Tuning the volume per atom of Cu2HgGeS4 (I-42m) by biaxial strain in the (100) plane

At which biaxial strain in the (100) plane does the volume per atom of Cu2HgGeS4 (I-42m) reach 19.429 Å³, within 0.030 Å³? I answer this question with calculations using PBEsol in GPAW. The available data are limited to the settings -2, -1, 0, +1 and +2 %.

I started the search at 0 %, where the value comes out as 19.649 Å³.

The value so far is too high. Since stretching a crystal usually gives it more volume, I move to -2 %, which gives 19.371 Å³.

The results at -2 % and 0 % fall on either side of the target. A run at -1 %, between them, gives 19.512 Å³.

The closest I can get is -2 %, which gives 19.371 Å³. The target of 19.429 Å³ lies between the results for -2 % and -1 %, neighbouring settings with no other available setting between them, and neither is within the tolerance. Joining the two results by a straight line, I find the target at about -1.6 %.